# Screening crystals that contain selenium by maximum zone-centre phonon frequency without LO shift

Of 12 crystals that contain selenium, we looked for one with a maximum zone-centre phonon frequency without LO shift of 133 cm⁻¹ to within 8 cm⁻¹, calculating the maximum zone-centre phonon frequency without LO shift with SevenNet-0 in SevenNet 0.13.0 for one candidate at a time. Values of mean nearest-neighbour distance for all candidates were already available from earlier calculations:

```json
[
  {"candidate": "Al3GaSe6 (Cm)", "mean nearest-neighbour distance (Å)": 2.462},
  {"candidate": "ZnCuSe2 (R3m)", "mean nearest-neighbour distance (Å)": 2.427},
  {"candidate": "Zn4Te3Se (Pm-3m)", "mean nearest-neighbour distance (Å)": 2.836},
  {"candidate": "Zn2HgTe2Se (P3m1)", "mean nearest-neighbour distance (Å)": 2.653},
  {"candidate": "Cd4TeSeS2 (Pmmm)", "mean nearest-neighbour distance (Å)": 2.830},
  {"candidate": "Zn4TeSe2S (P3m1)", "mean nearest-neighbour distance (Å)": 2.469},
  {"candidate": "Ge2SeS (R-3m)", "mean nearest-neighbour distance (Å)": 2.769},
  {"candidate": "Sc2TeSe2 (I-4m2)", "mean nearest-neighbour distance (Å)": 2.674},
  {"candidate": "Zn4Te2SeS (Pm)", "mean nearest-neighbour distance (Å)": 2.484},
  {"candidate": "Ba3SeO2 (I4/mmm)", "mean nearest-neighbour distance (Å)": 2.728},
  {"candidate": "SrBi2Se6 (P-31m)", "mean nearest-neighbour distance (Å)": 2.758},
  {"candidate": "Ta2SeC (P-6m2)", "mean nearest-neighbour distance (Å)": 2.397}
]
```

In earlier results for crystals that contain selenium, the maximum zone-centre phonon frequency without LO shift was mostly lower when the mean nearest-neighbour distance was larger. The candidates were chosen with this in mind.

1. We started with Zn4TeSe2S, which gave 259 cm⁻¹.
2. To bring the value down, we picked Ba3SeO2, with a larger mean nearest-neighbour distance of 2.728 Å, and obtained 291 cm⁻¹.
3. Against the rule, the result for Ba3SeO2 was further from the target. Factors other than the mean nearest-neighbour distance played a part, and the search went on. Since the result was too high, we chose Zn4Te3Se, with a larger mean nearest-neighbour distance of 2.836 Å. It gave 133 cm⁻¹.

With this result the crystal was identified, and the search was complete.